The electron affinity of PtSnSe2S2 (single layer) depends on the biaxial strain in its plane, and PBEsol runs in VASP are used to find where it reaches 4.767 eV, within 0.005 eV. The workflow accepts 0, +1.5, +3 and +4.5 % as settings and no others.

The search starts at 0 %, where the result is 4.703 eV.

With the first run at an end of the range and its value too low, only one direction is left to explore. The workflow continues with +3 %: 4.769 eV. The result matches the target 4.767 eV within the tolerance, so no further runs are needed.